At which pressure does the volume per atom of CaMg2Bi2 (P-3m1) reach 27.32 Å³, within 0.10 Å³? I answer this with PBEsol calculations in SIESTA. Runs are available at 0, 1, 2 and 4 GPa and at no other settings.

My first run is at 0 GPa. It gives 29.82 Å³.
Result so far: too high. It is known that pressure lowers the volume per atom, which points to 1 GPa. That run gives 29.09 Å³.
The linear estimate from the last two runs is about 3.4 GPa. I run the closest setting, 4 GPa, and get 27.36 Å³.
This meets the target within the tolerance, which ends the search after three runs.